The question is which of 11 crystals of three elements has a density of 2.02 g/cm³, within 0.10 g/cm³. The density is calculated for one candidate at a time with HSE06 in VASP.

The mean atomic mass is already known for every candidate and is listed below.

```
candidate,structure,mean atomic mass (u)
SrBi2S6,P-31m,77.5
Al3InP4,Amm2,40.0
Ga3As2P,I-4m2,65.0
Li2SnTe3,Cc,85.9
Ru2SiGe,Heusler,75.7
Ca5TeSe4,I4/m,64.4
SnSiO4,F-43m,35.1
KNO3,R3m,20.2
MnCdTe2,P-4m2,105.6
GaCuS2,I-42d,49.3
ZnBeO2,I-42d,26.6
```

Since earlier results for crystals of three elements show that a higher density is mostly found together with a higher mean atomic mass, the candidates were chosen accordingly.

The first candidate is Ca5TeSe4, for which a density of 3.88 g/cm³ is obtained.

This is too high, so a crystal with a lower mean atomic mass is taken next: Al3InP4, with a mean atomic mass of 40.0 u. It gives 3.06 g/cm³.

Too high a value is obtained, so the search moves to a lower mean atomic mass. ZnBeO2, at 26.6 u, gives 4.89 g/cm³.

Against expectation from mean atomic mass, the result for ZnBeO2 is further off. Thus mean atomic mass is not all that counts, and the search proceeds. As the result is above the target, KNO3 was chosen next for its lower mean atomic mass (20.2 u). This gives 2.09 g/cm³.

The search therefore stops here, since this is the crystal that was sought.